We want to know at which pressure the lattice parameter c of Y3Pd4 (R-3) comes to 5.6753 Å, allowing 0.0050 Å either way. MEAM calculations in LAMMPS 22 Jul 2025 will tell us. Keep in mind that runs exist for 0, 1, 2 and 4 GPa only.

The first run, at 0 GPa, gives 5.7214 Å. We move to 1 GPa, since the value so far is too high and pressure usually shortens the lattice parameters. This run gives 5.7044 Å. The linear estimate from the last two runs is about 2.7 GPa. Of the available settings, 2 GPa is nearest. It gives 5.6909 Å. Fitting a straight line through the last two runs gives about 3.2 GPa for the target. The next run is therefore at 4 GPa, the nearest available setting, and gives 5.6638 Å. So 2 GPa and 4 GPa bracket the target of 5.6753 Å, yet neither result is close enough. The nearer one is 4 GPa, giving 5.6638 Å. If we draw a straight line between the two results, it reaches the target at roughly 3.2 GPa.